Using SIESTA and PW91, a series of runs was performed on Pd (fcc) to locate the biaxial strain in the (001) plane at which its volume per atom equals 15.13 Å³ within 0.02 Å³. Calculations are available only at -3, -2, -1 and 0 %.

The search begins at 0 %, where the result is 15.31 Å³. The result up to this point is too high. Given that stretching a crystal usually gives it more volume, the setting −1 % is taken next, and it gives 15.25 Å³. A straight line through the last two runs reaches the target at about −3.0 %. The nearest available setting, −3 %, gives 15.07 Å³. Fitting a straight line to the two most recent points suggests about −2.3 %. The closest setting that can be used is −2 %, where the result is 15.16 Å³. The target of 15.13 Å³ lies between the results for −3 % and −2 %, which are neighbouring settings, but neither result falls within the tolerance. The closer of the two is −2 %, with 15.16 Å³. Linear interpolation between the two results places the target at about −2.3 %.